### KCdI3 (cubic perovskite): density as controlled by pressure

The question addressed here is what pressure gives KCdI3 (cubic perovskite) a density of 5.04 g/cm³, to within 0.05 g/cm³. Each step is a calculation with r2SCAN, carried out in VASP 6.6.1. The available settings are limited to 0, 2, 4, 6 and 8 GPa.

A first calculation at 2 GPa returns 4.54 g/cm³.

The current value is too low, and pressure raises the density. The search therefore continued with 6 GPa, which produced 5.03 g/cm³. That lies close enough to 5.04 g/cm³, and the search stops after two runs.